An ionisation energy of 4.94 eV, within 0.02 eV, was sought for GaAs (wurtzite) by varying the thickness of a film with (10-10) faces. All runs were performed with PBE in VASP 6.6.1. Before the present calculations, all structures had been relaxed using PBEsol. The settings available for the runs are limited to 3.5, 6.9, 10.4 and 13.8 Å.

The calculation at 10.4 Å, the first of the series, gave 4.87 eV.

As the value was too low and the direction of change was not yet known, a second run was made at 6.9 Å. It gave 4.93 eV. The value agrees with the target of 4.94 eV within the tolerance, and the search was therefore stopped after two runs.